# Finding a chosen elastic constant C11 among crystals of space group P4/nmm

Question: which of 11 crystals of space group P4/nmm has an elastic constant C11 of 55.8 GPa, within 7.0 GPa? The elastic constant C11 is calculated for one candidate at a time, with PET-OMAD-S in UPET. Earlier calculations give the mean nearest-neighbour distance of each candidate:

| candidate | mean nearest-neighbour distance (Å) |
|---|---|
| LiBeAs | 2.4180 |
| HfAgSi2 | 2.6776 |
| HfTaN | 2.2096 |
| BaIF | 2.9653 |
| CsLiSe | 2.9494 |
| PdWGe | 2.5517 |
| RbLiS | 2.7768 |
| CsLiTe | 3.1535 |
| Cu2Sb | 2.5658 |
| TaPdGe | 2.5768 |
| CsLiS | 2.8252 |

Choice of candidate uses a trend from earlier results: among crystals of space group P4/nmm, those with a larger mean nearest-neighbour distance mostly have a lower elastic constant C11. Run 1 is CsLiSe. Result: 39.4 GPa. To bring the value up, CsLiS is chosen (mean nearest-neighbour distance 2.8252 Å, smaller). Result: 46.6 GPa. The last two results, joined by a straight line, point to a mean nearest-neighbour distance of about 2.6665 Å. Taking HfAgSi2, at 2.6776 Å, gives 206.5 GPa. On a linear estimate, the required mean nearest-neighbour distance is about 2.8167 Å. The nearest remaining crystal, RbLiS with 2.7768 Å, gives 57.2 GPa. It meets the target of 55.8 GPa. This is the crystal sought.